Here we have 11 crystals that contain oxygen. We want one whose formation energy is −0.781 eV/atom, give or take 0.070 eV/atom. The runs use rMS-RPBEl in VASP, one candidate at a time. The table gives the known mean atomic mass of each candidate.

```json
[
  {"candidate": "Ba2ScRuO6 (Fm-3m)", "mean atomic mass (u)": 51.7},
  {"candidate": "GaIrO4 (I4_1md)", "mean atomic mass (u)": 54.3},
  {"candidate": "Zr2HfTiS2O6 (C2)", "mean atomic mass (u)": 47.4},
  {"candidate": "SrVO3 (cubic perovskite)", "mean atomic mass (u)": 37.3},
  {"candidate": "HfGeO4 (Cmmm)", "mean atomic mass (u)": 52.5},
  {"candidate": "Sr2SiO4 (I4/mmm)", "mean atomic mass (u)": 38.2},
  {"candidate": "Sr3ZnO (Pm-3m)", "mean atomic mass (u)": 68.8},
  {"candidate": "Bi4TeSeO4 (Cmmm)", "mean atomic mass (u)": 110.6},
  {"candidate": "TaAlPb2O6 (P4/mmm)", "mean atomic mass (u)": 71.8},
  {"candidate": "Zr2HfTiS4O4 (C2)", "mean atomic mass (u)": 50.1},
  {"candidate": "SrTaO3 (cubic perovskite)", "mean atomic mass (u)": 63.3}
]
```

For crystals that contain oxygen, earlier results link mean atomic mass and formation energy. Where the mean atomic mass is higher, the formation energy is mostly higher too. This helps us pick candidates. We begin with Sr3ZnO and obtain −0.985 eV/atom. The result is too low. A crystal with a higher mean atomic mass should help. We choose TaAlPb2O6, at 71.8 u, and get −2.004 eV/atom. Against the rule of thumb, TaAlPb2O6 takes us away from the target. The mean atomic mass is not the only factor. The search continues. Since the result is too low, the next candidate has a higher mean atomic mass. This is Bi4TeSeO4, at 110.6 u, and it gives −0.741 eV/atom. It is within the tolerance, so the search ends with this crystal.